An elastic constant C12 of 86.6 GPa, to within 3.0 GPa, is sought among 11 crystals that contain aluminium. One candidate at a time is calculated with PBEsol in the unnamed code.

Values of the formation energy are available for all candidates from earlier calculations. They are set out in the following table.

```
candidate   structure  formation energy (eV/atom)
ZrTaAlC        P6_3mc                      -0.667
Al2GaIn2N5        R3m                      -0.594
NbAlWC         P6_3mc                      -0.333
Ta2Al3Ir     P6_3/mmc                      -0.563
AlGa2InSb4       P3m1                      -0.080
AlGaInSb3        P3m1                      -0.087
Al2GaB3As6       P3m1                       0.019
Al6Sb3As2P       P3m1                      -0.250
AlGa3In2N6       P31m                      -0.502
TiAl2Rh        P4/mmm                      -0.637
AlB2AsP2         P3m1                      -0.096
```

The choice is guided by earlier results for crystals that contain aluminium, in which the elastic constant C12 is mostly lower where the formation energy is higher.

The first candidate is Al2GaB3As6, and its elastic constant C12 comes out as 47.9 GPa.

Since the result is too low, a lower formation energy is required. The candidate Al6Sb3As2P (-0.250 eV/atom) gives 39.1 GPa.

Contrary to the rule of thumb, the result for Al6Sb3As2P moved away from the target. The formation energy is therefore not a sufficient guide, and the search is continued. As the value lies below the target, Ta2Al3Ir is selected, having a lower formation energy of -0.563 eV/atom. It gives 112.7 GPa.

A straight line through the last two results puts the target at a formation energy of about -0.452 eV/atom. Of the remaining candidates, AlGa3In2N6 comes nearest (-0.502 eV/atom) and gives 117.5 GPa.

The result for AlGa3In2N6 moved away from the target, contrary to the rule of thumb, so the formation energy is evidently not the only factor. The search is continued. As the value lies above the target, NbAlWC is selected, having a higher formation energy of -0.333 eV/atom. It gives 89.0 GPa.

The crystal looked for is thus identified, its result matching the target of 86.6 GPa.